**Searching crystals that contain mercury for a chosen volume per atom**

Which of 15 crystals that contain mercury has a volume per atom of 30.34 Å³, within 0.40 Å³? We calculate the volume per atom one candidate at a time with Stillinger-Weber in LAMMPS. Each candidate comes with a known mean atomic mass, listed below.

```
candidate              mean atomic mass (u)
ZnCd2HgS4 (Amm2)                         77
Zn2HgTeSe2 (P3m1)                       103
ZnCd4HgS6 (Cm)                           76
Zn6CdHgSe8 (Cm)                          84
ZnCd2Hg3Te6 (Cm)                        138
ZnCd6Hg3Te8Se2 (C2)                     126
ZnHg2Te3 (I2_12_12_1)                   142
Zn2CdHg2Te5 (Cm)                        128
Cd2HgTe3 (P3m1)                         135
Hg3TeSe2 (P6_3mc)                       148
Zn2CdHg5Se4S4 (Amm2)                    106
Hg3Te2S (P3m1)                          148
Zn2Hg2SeS3 (Pm)                          88
Hg4Te3Se (P-43m)                        158
Hg5Te4Se (Imm2)                         159
```

We let earlier results guide the choice: for crystals that contain mercury, the volume per atom is mostly larger where the mean atomic mass is higher. The first candidate is Zn2Hg2SeS3, and its volume per atom comes out as 23.05 Å³. We need a higher mean atomic mass and take ZnHg2Te3, with 142 u. It returns 29.95 Å³. The result satisfies the target 30.34 Å³, so the search ends here. It takes two runs.